Target: a density of 11.31 g/cm³ ± 0.02 g/cm³ for TaNbC2 (R-3m). Parameter varied: biaxial strain in the (0001) plane. Method: LDA, GPAW. Calculations can be carried out at the following settings only: 0, +0.75, +1.5 and +2.25 %.

At 0 % the first result is 11.52 g/cm³.

At this stage the result is too high, and stretching a crystal usually lowers its density. Setting +1.5 % is therefore run next. It gives 11.31 g/cm³.

With this result inside the tolerance, the search is concluded.